**Screening point defects in crystals that contain molybdenum for a chosen change in volume per atom**

Target: a change in volume per atom of 2.4 % (tolerance 0.1 %) among 10 point defects in crystals that contain molybdenum. I run PBE+D3(BJ) in VASP on one candidate after another. Earlier calculations give the following distance to the site's neighbours for the candidates:

```
candidate  crystal structure                                            defect  mean distance to neighbours (Å)
ReMoS4                  C2/m                        Se-doped, cell of 24 atoms                           2.5355
WMoSe3S                 P3m1                        Ta-doped, cell of 36 atoms                           2.5080
NbMo3S8                 Pmm2                        Sb-doped, cell of 24 atoms                           2.8316
MoTeSe                Pmn2_1                                            25% As                           2.5431
NbW2MoSe8              P-6m2                         P-doped, cell of 36 atoms                           2.4208
NbW2MoS8               P-6m2                        As-doped, cell of 36 atoms                           2.5525
MoS2                P6_3/mmc                        Sc-doped, cell of 24 atoms                           2.4793
TaMoSe3S                P3m1  16.7% Cl, +1% biaxial strain in the (0001) plane                           2.5456
MoSnSe2S2               P3m1                        Sb-doped, cell of 24 atoms                           2.7698
WMoS4                    R3m                        Sb-doped, cell of 24 atoms                           2.7570
```

My choice follows earlier results for point defects in crystals that contain molybdenum, in which a larger distance to the site's neighbours mostly came with a larger change in volume per atom.

I begin with Ta-doped WMoSe3S and get 0.4 %. Too low, so next a crystal with a larger distance to the site's neighbours: As-doped NbW2MoS8, at 2.5525 Å. It gives 0.0 %. Against the rule of thumb, As-doped NbW2MoS8 takes me further from the target. The distance to the site's neighbours alone does not decide it, and I go on. Since the value is too low, I pick Sb-doped WMoS4, whose distance to the site's neighbours is larger at 2.7570 Å. Result: 2.4 %. That is within tolerance: Sb-doped WMoS4 gives 2.4 %. Total: three runs.